### Search over thickness of a film with (110) faces for a chosen band gap of CdTe (zinc blende)

I search for the thickness of a film with (110) faces that gives CdTe (zinc blende) a band gap of 1.47 eV (tolerance 0.03 eV), calculating with PBE in VASP 6.6.1. I can only run the calculations at 4.7, 7, 9.3 and 11.7 Å.

Run 1, at 9.3 Å, gives 1.38 eV. Too low. With a single run I cannot tell the direction, so I make a second run at 7 Å, which gives 1.46 eV. The result matches the target of 1.47 eV closely enough, so I end the search.